The aim is to find the pressure at which ScInN2 (P4/mmm) has a band gap of 1.529 eV, to within 0.010 eV. I use HSEsol in VASP. Before these calculations, all structures were relaxed with PBE. I can run calculations only at the following settings: 0, 1.5, 3 and 4.5 GPa.

Starting at 1.5 GPa, I get 1.406 eV. Too low so far. I probe 4.5 GPa to see which way the value moves, and obtain 1.533 eV. This result lies within the tolerance of the target, and I stop after two runs.